### Biaxial strain in the (0001) plane required for a target mean nearest-neighbour distance in MoSe2 (P6_3/mmc)

The question here is at which biaxial strain in the (0001) plane the mean nearest-neighbour distance of MoSe2 (P6_3/mmc) reaches 2.5417 Å, within 0.0010 Å. Calculations with PBE+D3(BJ) in VASP are used to answer it. Runs are possible at -2, -1, 0, +1 and +2 % and at no other setting.

A first run at +1 % gives 2.5344 Å.

So far the result is too low. It is known that stretching a crystal usually moves its atoms apart, and this points to +2 % as the next setting. That run gives 2.5414 Å.

This is within the tolerance, so the search ends here after two runs.